This section determines the biaxial strain in the (001) plane that brings the maximum zone-centre phonon frequency without LO shift of WMo (CsCl type) to 204.01 cm⁻¹ within 0.80 cm⁻¹. The calculations use EAM in LAMMPS 22 Jul 2025. The calculations cover only the settings -1, 0, +1 and +2 %.

The search opens with a run at 0 %. It yields 195.50 cm⁻¹.

Too low a value and only one run leave the direction open. A second calculation at +2 % returns 188.07 cm⁻¹.

The last step goes the wrong way, so we turn to -1 %, on the other side. It gives 203.54 cm⁻¹.

This lies within the tolerance, and the search ends after three runs.